### Selecting from crystals of two elements by density

Which of 11 crystals of two elements has a density of 8.575 g/cm³, within 0.200 g/cm³? The density is calculated with PBEsol in the unnamed code, one candidate at a time. Already known for every candidate is its mean atomic mass, given here.

| candidate | structure | mean atomic mass (u) |
|---|---|---|
| InPb | I-4m2 | 161.0 |
| CrB | Cmcm | 31.4 |
| In2O3 | Pbca | 55.5 |
| V4C3 | Cmmm | 34.3 |
| ScC2 | P6/mmm | 23.0 |
| TiTa | Cmmm | 114.4 |
| MnFe3 | Fm-3m | 55.6 |
| AlRu7 | Fm-3m | 91.8 |
| Nb3W5 | R32 | 149.7 |
| NiRu2 | P-62m | 86.9 |
| PdTe2 | Pa-3 | 120.5 |

For crystals of two elements, a higher mean atomic mass has mostly gone with a higher density in earlier results. The choice is guided by that. For AlRu7, the first candidate, the density is 11.348 g/cm³. With the value too high, In2O3 is tried next for its lower mean atomic mass of 55.5 u. Result: 7.356 g/cm³. Drawing a straight line through the last two points suggests a mean atomic mass of roughly 66.6 u, so MnFe3 (55.6 u) is next. It gives 8.605 g/cm³. That matches the target of 8.575 g/cm³, so this is the crystal the search was looking for. Total: three runs.